The task is to find the share of Ag replaced by Cd at which LiAg2Sn (Heusler) has a distance to the site's neighbours of 2.893 Å, within 0.005 Å, using PBE calculations in VASP 6.6.1. Runs are possible at 0, 6.25, 12.5 and 25 %, and at no other settings.

At 25 %, the starting point, the result is 2.994 Å. With the first run at a limit of the range and its value too high, the remaining candidates all lie on one side. Trying 12.5 % next gives 2.969 Å.

The last step went the right way but not far enough, so the next run goes further, to 6.25 %. It gives 2.965 Å. Closer, but not close enough. Pushing on to 0 % gives 2.894 Å. This lands close enough to the target of 2.893 Å, and the search stops there.